### Picking out one of the films with (010) faces by its maximum atomic spin moment

The task: find, among 9 films with (010) faces, a crystal whose maximum atomic spin moment is 0.5 μB, within 0.1 μB. Each candidate gets its own LDA calculation in SIESTA. The table lists the density of states near the Fermi level of every candidate, taken from earlier calculations.

| candidate | crystal structure | film | DOS within 0.2 eV of the Fermi level (states/eV per atom) |
|---|---|---|---|
| Li2CuO2(010) | Immm | 3.6 Å | 0.131 |
| Fe2Co3W(010) | – | 12 Å, W at the surface | 1.321 |
| FeCoNi(010) | Imm2 | 8.7 Å | 1.281 |
| FeCo(010) | – | 12 Å, Fe at the surface | 1.086 |
| V3Mo3S2O10(010) | – | 10 Å, S at the surface | 0.818 |
| FeNiPd(010) | Imm2 | 3.5 Å | 1.390 |
| MnFe2Co3(010) | – | 12 Å, Mn at the surface | 1.210 |
| TiVO4(010) | Cmmm | 12.9 Å | 0.385 |
| Fe2Co3Mo(010) | – | 12 Å, Mo at the surface | 1.372 |

Among films with (010) faces, a higher density of states near the Fermi level mostly goes with a larger maximum atomic spin moment, according to earlier results. This guides our next pick.

First we calculate FeCoNi(010), which gives a maximum atomic spin moment of 2.8 μB.

That is too high, so we turn to a crystal with a lower density of states near the Fermi level: TiVO4(010), with 0.385 states/eV per atom. It gives 1.0 μB.

A linear estimate from the last two results points to a density of states near the Fermi level of about 0.136 states/eV per atom. We take Li2CuO2(010), at 0.131 states/eV per atom the closest remaining candidate, and obtain 0.5 μB.

With this crystal the search is complete after three runs, since it is the one we are looking for.